Which of 11 films that contain antimony has an ionisation energy of 5.231 eV, within 0.020 eV? The ionisation energy is calculated with r2SCAN in VASP, one candidate at a time. These calculations start from structures already relaxed with PBEsol. For each candidate, the band gap is known from earlier calculations. The table shows these values.

| candidate | crystal structure | film | band gap (eV) |
|---|---|---|---|
| Al5Sb2P3(100) | I-4m2 | 8.1 Å | 0.85 |
| AlInSbN(11-20) | P3m1 | 3.9 Å | 1.87 |
| Sb2TeSeS(010) | P2_1/m | 8.1 Å | 1.41 |
| TaGe2Sb(11-20) | R3m | 3.7 Å | 0.59 |
| Ga2SbAs(11-20) | R3m | 4.2 Å | 1.46 |
| CaPb2Sb2(0001) | – | 8 Å, Pb at the surface | 0.16 |
| Al4SbAs2P(11-20) | R3m | 8.1 Å | 1.15 |
| Al2SbP(11-20) | R3m | 8.2 Å | 1.13 |
| Al5SbAs4(100) | I-4m2 | 8.2 Å | 1.01 |
| AlInB2Sb4(010) | Cm | 8.1 Å | 0.48 |
| Si15Sb2N18(0001) | – | 7 Å, Sb at the surface | 1.77 |

For films that contain antimony, band gap and ionisation energy mostly rise together in earlier results. A larger band gap thus points to a higher ionisation energy. This rule is limited to films that contain antimony.

We start with AlInB2Sb4(010), which gives 4.838 eV. This is too low. The next candidate should have a larger band gap. Al5Sb2P3(100), at 0.85 eV, gives 5.126 eV. By a linear estimate, the target corresponds to a band gap of about 0.98 eV. Among those left, Al5SbAs4(100) (1.01 eV) is closest. The calculation gives 5.237 eV. This crystal is the one we were looking for. The search ends after three runs.